Matching a minimum direct gap within crystals of three elements

This search goes through 12 crystals of three elements until one reaches a minimum direct gap of 3.069 eV within 0.200 eV. Calculations use revTPSS in VASP, one candidate at a time. Structures come from an earlier relaxation with PBEsol. For all candidates, the mean atomic mass is known in advance:

| candidate | mean atomic mass (u) |
|---|---|
| MgSiN2 (Pna2_1) | 20.10 |
| ZrHfO4 (P2_1/c) | 55.62 |
| AlIn2Sb3 (Cc) | 103.65 |
| FeSbS (P2_1/c) | 69.89 |
| Zr3HfO8 (P-4m2) | 48.35 |
| HfTiO4 (P-4m2) | 48.39 |
| Sc3InN4 (C2/m) | 38.21 |
| Si3SnO8 (C2) | 27.58 |
| KSbF6 (P4_2/mcm) | 34.36 |
| SiGeO4 (C222_1) | 27.45 |
| GaBiO3 (R-3) | 65.34 |
| MgZnO2 (R-3m) | 30.42 |

The choice of candidate follows a trend seen in earlier results for crystals of three elements: a higher mean atomic mass mostly comes with a smaller minimum direct gap.

First, MgSiN2 is calculated, giving a minimum direct gap of 4.514 eV.

Too high. The next candidate, Sc3InN4, has a higher mean atomic mass of 38.21 u and gives 0.987 eV.

A straight line through the last two results puts the target at a mean atomic mass of about 27.52 u. Of the remaining candidates, Si3SnO8 comes nearest (27.58 u) and gives 3.803 eV.

The last two results, on a straight line, reach the target at a mean atomic mass of about 30.35 u. We take MgZnO2 (30.42 u), the nearest remaining, and get 2.959 eV.

This crystal meets the target of 3.069 eV within tolerance, so the search stops.